Objective: identify which of 12 crystals that contain cadmium has an elastic constant C33 of 85.0 GPa, within 1.0 GPa. The elastic constant C33 is calculated for one candidate at a time with PBEsol in GPAW.

Values of formation energy for all candidates are available from earlier calculations and are given in the table.

| candidate | structure | formation energy (eV/atom) |
|---|---|---|
| Cd3Hg3Se5S | P3m1 | -0.40 |
| MgCdHgTe3 | P3m1 | -0.45 |
| MgZnCdSe3 | P3m1 | -0.80 |
| MgCdHgS3 | P3m1 | -0.76 |
| Ti4AlCdC2 | P-6m2 | -0.68 |
| Cd2HgTeS2 | P3m1 | -0.42 |
| CdSiSb2 | I-42d | 0.08 |
| CdSe3C | R-3c | 0.27 |
| MgCdHgSe3 | P3m1 | -0.66 |
| Zn2CdTe2Se | P3m1 | -0.43 |
| Na2CdSnTe4 | I-42m | -0.49 |
| Zn2Cd | P6/mmm | 0.11 |

Selection rule, valid for crystals that contain cadmium: a higher formation energy mostly indicates a lower elastic constant C33, according to earlier results.

The first candidate is CdSiSb2. Its elastic constant C33 is 67.5 GPa. Since the value falls short of the target, the search moves to a lower formation energy. Cd3Hg3Se5S, at -0.40 eV/atom, gives 84.0 GPa. The value lies within the tolerance around the target of 85.0 GPa, so this crystal is the one sought.